We seek the biaxial strain in the (10-10) plane that brings the Fermi velocity of TiS (NiAs type) to 2.79 ×10⁵ m/s, within 0.01 ×10⁵ m/s, using r2SCAN calculations in the unnamed code. Only the settings -2.4, -1.6, -0.8 and 0 % are available for calculation.

Starting at 0 %: 2.75 ×10⁵ m/s. Since the first run already sat at an end of the range and came out too low, every remaining candidate lies on one side of it. Next: -1.6 %. Result: 2.84 ×10⁵ m/s. Estimate (straight line, last two runs): -0.71 %. Available setting closest to it: -0.8 %, with 2.79 ×10⁵ m/s. The result lies within the tolerance around the target 2.79 ×10⁵ m/s. The search stops after three runs.